# Solution: choosing the biaxial strain in the (001) plane that gives MgSnO2 (P2_1/m) its wanted volume per atom

Problem: at which biaxial strain in the (001) plane does the volume per atom of MgSnO2 (P2_1/m) reach 16.06 Å³, within 0.02 Å³? Calculations with PET-OMAD-S in UPET answer this. The setting must be one of -1.5, -1, -0.5 and 0 %, as no other runs are possible.

At −0.5 %, the first run gives 15.94 Å³.

Known from physics: stretching a crystal usually gives it more volume. With the current value too low, the search moves to 0 % and obtains 16.05 Å³. Here the result meets the target of 16.06 Å³ within the tolerance, and the search is finished.